For TiB2 (P6/mmm), the biaxial strain in the (11-20) plane giving a maximum zone-centre phonon frequency without LO shift of 926.4 cm⁻¹, with a tolerance of 4.0 cm⁻¹, was searched for. The calculations were carried out at the PBEsol level using CP2K. Runs are available at -3, -2, -1 and 0 % only.

The first run, at 0 %, gave 900.7 cm⁻¹. A value below the target was obtained in the first run, which used a setting at one end of the range. The search is therefore continued on the one remaining side, with −2 %. The result is 952.1 cm⁻¹. A straight line through the last two runs reaches the target at about −1.0 %. The nearest available setting, −1 %, was used next and gave 926.2 cm⁻¹. The target of 926.4 cm⁻¹ is thus met within the tolerance, and the search is ended after three runs.